For AlGa2N3 (Pm), the share of N replaced by As giving a Poisson's ratio of 0.2527 within 0.0010 is sought through PET-OMat-S calculations in UPET 0.3.1. We considered exclusively the values 33.3, 66.7, 83.3 and 100 %.

At 33.3 %, the initial calculation yields 0.2683. An initial calculation at the limit of the range gave a value above the target. Only settings in one direction are therefore left, and 83.3 % follows with 0.2529. This lies within the tolerance of the target, so the search ends after two runs.